# Screening of crystals of space group P31m that contain sulfur for a target value of band gap

This search concerns 11 crystals of space group P31m that contain sulfur, of which one with a band gap within 0.1 eV of 0.7 eV is to be found. Each candidate is evaluated separately in the unnamed code with PBE.

For each candidate, the formation energy has been obtained in earlier calculations. These values are listed here.

| candidate | formation energy (eV/atom) |
|---|---|
| Hg6Te2SeS3 | -0.135 |
| Mg2Zn3CdSe3S3 | -0.882 |
| Cd6Te2SeS3 | -0.553 |
| Zn6Te3Se2S | -0.559 |
| Zn6Te2SeS3 | -0.624 |
| MgZn3Sn2Se3S3 | -0.593 |
| Mg3Zn3TeSe3S2 | -0.954 |
| Mg2Zn3SnSe3S3 | -0.774 |
| Zn3Pb3TeSe3S2 | -0.474 |
| CdHg5S6 | -0.233 |
| Cd3Hg3TeSe2S3 | -0.383 |

Among crystals of space group P31m that contain sulfur, a higher formation energy has mostly been found together with a smaller band gap in earlier results, and the search is guided accordingly.

1. A first calculation for Cd3Hg3TeSe2S3 gave a band gap of 0.0 eV.
2. As the last result is too low, Zn6Te2SeS3, with a lower formation energy (-0.624 eV/atom), was calculated next and gave 0.7 eV.

The result lies within the tolerance, and the crystal is taken as the one that was looked for.